For 13 crystals that contain oxygen, the mean nearest-neighbour distance is computed one by one with WC using Quantum ESPRESSO, until a value of 1.622 Å within 0.020 Å is found. Known values of the mean atomic mass are given for all candidates in the following table.

| candidate | mean atomic mass (u) |
|---|---|
| BaPbO3 (cubic perovskite) | 78.51 |
| VO (rock salt) | 33.47 |
| Li2TaZnO4 (P-6m2) | 40.53 |
| HfO2 (rutile) | 70.16 |
| Na2TaNbO6 (R-3) | 41.58 |
| SrZrO3 (cubic perovskite) | 45.37 |
| Ga2SeO2 (I4/mmm) | 50.08 |
| HfSiO4 (I4_1/amd) | 45.10 |
| SiO2 (Ama2) | 20.03 |
| MgZn2Cd3O6 (P31m) | 49.02 |
| Sr2SeO (P4/mmm) | 67.55 |
| SrSnO3 (cubic perovskite) | 50.87 |
| LaYO3 (P3m1) | 55.16 |

Among crystals that contain oxygen, those with a higher mean atomic mass have mostly been found to have a larger mean nearest-neighbour distance as well. The choice is guided accordingly.

Starting with Li2TaZnO4, the result is 1.941 Å. As the value lies above the target, SiO2 is selected, having a lower mean atomic mass of 20.03 u. It gives 1.622 Å. The search is ended here, since this crystal is the one sought. It was found after two runs.